### Lattice parameter b of Si2C (C2/m) as a function of share of Si replaced by As

Which share of Si replaced by As gives Si2C (C2/m) a lattice parameter b of 3.232 Å within 0.004 Å? Calculations with PBE in VASP answer this. Runs are restricted to 0, 4.17, 6.25 and 12.5 %, with no intermediate settings possible.

The search begins at 6.25 %, with a result of 3.279 Å.

With the value too high and only one point so far, the next calculation is placed at 0 %, which yields 3.232 Å. That matches the target of 3.232 Å within the tolerance, and the search stops here.